## Screening of crystals of space group Pm that contain nitrogen by mean nearest-neighbour distance

A mean nearest-neighbour distance of 1.8047 Å, within 0.0200 Å, was sought among 14 crystals of space group Pm that contain nitrogen by calculating one candidate at a time with PBEsol in VASP 6.6.1. Each candidate's mean atomic mass, known beforehand, is shown below.

| candidate | mean atomic mass (u) |
|---|---|
| Si5GeN8 | 23.22 |
| Sc2Al3B3N8 | 19.71 |
| GaInSbN | 80.08 |
| YScAl4N6 | 27.15 |
| Al3Ga3As5N | 56.56 |
| SiGe3Sn2N8 | 42.53 |
| Rb2Se3N2O3 | 48.39 |
| YScAlInN4 | 41.46 |
| Y2GaBN4 | 39.30 |
| AlGa3As3N | 59.37 |
| Hf2Nb2CN3 | 74.60 |
| HfGeSn4N8 | 59.86 |
| Y3Sc2B3N8 | 31.32 |
| Zr2Si2GeSnN8 | 38.72 |

In the search, use was made of the tendency, seen in earlier results for crystals of space group Pm that contain nitrogen, of a higher mean atomic mass to go mostly with a larger mean nearest-neighbour distance.

The search was begun with GaInSbN, for which 2.1601 Å was obtained. As the value exceeded the target, Rb2Se3N2O3, whose mean atomic mass is lower at 48.39 u, was calculated next and gave 1.8286 Å. By a linear estimate from the two latest results, the target corresponds to a mean atomic mass of about 46.11 u. The closest remaining candidate, SiGe3Sn2N8 at 42.53 u, yielded 1.8374 Å. The result for SiGe3Sn2N8 moved away from the target, contrary to the rule of thumb, so the mean atomic mass does not alone determine the outcome. The search was continued. A crystal with a lower mean atomic mass was needed after this high value, and Y2GaBN4, at 39.30 u, was calculated, giving 1.8159 Å. This crystal is thus the one that was looked for, and no further candidates were calculated.